The task is to find the biaxial strain in the (001) plane that gives MnRu2Si (Heusler) a maximum atomic spin moment of 3.43 μB within 0.01 μB. Each run is an r2SCAN calculation in Quantum ESPRESSO. All geometries come from an earlier relaxation with PBEsol. We can run the calculations at -1.5, 0, +1.5 and +3 % and at no other setting.

I started at 0 %, which gives 3.36 μB.
The value is below the target. With a single point the direction is unknown, so I tried +1.5 % next, which gives 3.40 μB.
Drawing a straight line through the last two results gives roughly +2.6 %. The next run is at +3 %, the nearest available setting, and gives 3.45 μB.
There is no setting between +1.5 % and +3 %, and the target of 3.43 μB sits between their results without either being within the tolerance. The closest is +3 %, giving 3.45 μB. A linear estimate for the target is about +2.4 %.